Among 15 films with (100) faces, one with an electron affinity of 4.089 eV, within 0.200 eV, is sought. The electron affinity is obtained with revTPSS in VASP, one candidate per run. The crystal structures were relaxed with r2SCAN before these calculations. For each candidate, the band gap from earlier calculations is given below.

```
candidate        crystal structure    film  band gap (eV)
CsCSN(100)                    Pnma  11.9 Å           4.52
Pb5SeS4(100)                  C2/m  18.5 Å           0.67
CdHgS2(100)                 Pmn2_1  12.7 Å           1.25
GeSnO4(100)                P-42_1m   9.2 Å           1.88
GaIn2SbAs2(100)               Imm2   8.6 Å           1.07
ZrO2(100)                 P4_2/nmc   9.0 Å           3.16
AlGa2Sb2As(100)               Imm2   8.6 Å           0.56
Cd2SeS(100)                 Pmn2_1   4.3 Å           2.20
Al4GaSb5(100)                 Imm2   8.7 Å           0.77
HfSiO4(100)                P-42_1m   4.5 Å           5.19
YOF(100)                    P4/nmm   9.5 Å           3.81
SnPb2Te2Se(100)               Imm2   8.9 Å           0.59
SiO2(100)                   rutile   8.4 Å           4.99
SnO2(100)                   rutile  12.1 Å           1.69
Al2O3(100)                    C2/m  11.5 Å           4.63
```

The candidates are films with (100) faces. For such films with (100) faces, earlier results link a larger band gap with a smaller electron affinity in most cases. The choice relies on this link.

For the first candidate, HfSiO4(100), the electron affinity comes out as 2.961 eV. Below target. Next is YOF(100), chosen for its smaller band gap (3.81 eV), with the result 1.000 eV. The value for YOF(100) went the wrong way, which shows that band gap does not fully determine the result. The search continues. To bring the value up, AlGa2Sb2As(100) is calculated next, with a smaller band gap of 0.56 eV. It yields 4.139 eV. The result matches the target of 4.089 eV within the tolerance, so this crystal is the one sought.